Among 16 crystals of two elements, the aim is to find one with a density of states near the Fermi level of 0.16 states/eV per atom, within 0.03 states/eV per atom, by calculating the density of states near the Fermi level with PBE in ABINIT 10.8.3 for one candidate after another. All structures had first been relaxed with r2SCAN.

Already known for each candidate is the mean atomic mass, given in the following table.

```
candidate	structure	mean atomic mass (u)
TiAu	P4/nmm	122.4
NbHg	Pmma	146.7
NbAg	P4/mmm	100.4
SiC	WC type	20.0
WN	zinc blende	98.9
SiC	NiAs type	20.0
ReB2	Pmmn	69.3
Si3Sn	Pmma	50.7
AlNi	CsCl type	42.8
WN	rock salt	98.9
LiAl	Fd-3m	17.0
TiCd	P4/nmm	80.1
ZnAl	Fd-3m	46.2
NbAg	Pmma	100.4
WN	wurtzite	98.9
TiC	rock salt	29.9
```

Since earlier results for crystals of two elements show a higher mean atomic mass mostly going with a higher density of states near the Fermi level, the candidates are chosen accordingly. The first candidate is WN (rock salt), and its density of states near the Fermi level comes out as 0.65 states/eV per atom. Since the result is too high, the next candidate has a lower mean atomic mass. This is TiC, at 29.9 u, and it gives 0.15 states/eV per atom. The crystal thus meets the target within the tolerance, and the search ended.